Target: a transverse strain of 0.23 % for ZnPbSeS (P3m1), within 0.04 %. Variable: strain along [1-100] under uniaxial stress. Method: MACE-MPA-0+D3(BJ) in MACE 0.3.16. The calculations can be done at -1.5, -0.75, +0.75 and +1.5 % and at no other setting.

First run: +1.5 %, giving -0.37 %. Because a crystal that is stretched in one direction usually shrinks across it and the current value is too low, the next setting to try is -0.75 %. This yields 0.21 %. This lies within the tolerance. The search ends.